We calculate the effective hole mass of 11 crystals of space group Cm one by one with PBE in VASP 6.6.1 until one reaches 0.112 mₑ within 0.010 mₑ. Earlier calculations give the band gap of each candidate, as the following table lists.

| candidate | band gap (eV) |
|---|---|
| Al3Ga2As3P2 | 1.44 |
| Y2ScBN4 | 1.60 |
| Mg3Cd3Se4S2 | 1.49 |
| Al4BP5 | 1.21 |
| AlGa4P5 | 1.66 |
| Al5Ga2As6P | 1.36 |
| Zn2Cd3HgS6 | 0.88 |
| Mg4ZnHg3Te6Se2 | 0.62 |
| Ga3As2P | 0.57 |
| AlGa4As4P | 0.72 |
| Cd3Pb2TeSe4 | 1.07 |

Earlier results for crystals of space group Cm show that those with a larger band gap mostly have a larger effective hole mass. This guides the choice of candidates. We begin with Y2ScBN4, which gives 1.788 mₑ. The result is too high. A smaller band gap points to Mg4ZnHg3Te6Se2, with 0.62 eV, and the calculation gives 0.196 mₑ. The last two results, joined by a straight line, point to a band gap of about 0.57 eV. Among the candidates left, Ga3As2P with 0.57 eV is nearest, and its result is 0.107 mₑ. With this value within the tolerance, the search has found its crystal after three runs.